Target: a minimum direct gap of 6.227 eV for BaCl2 (Pnma), within 0.009 eV. The setting varied is biaxial strain in the (100) plane, and each run uses HSE06 in Quantum ESPRESSO 7.5. Each structure had first been relaxed with PBEsol. The available settings are limited to -2.25, -1.5, -0.75 and 0 %.

The search starts at -2.25 %, which gives 6.090 eV.

Too low at the first, end-of-range setting. That leaves settings on one side only. The next, -1.5 %, gives 6.158 eV.

From the last two runs, a linear estimate places the target at roughly -0.74 %. The run at -0.75 %, the nearest setting, yields 6.222 eV.

That meets the target of 6.227 eV within the tolerance, and the search stops after three runs.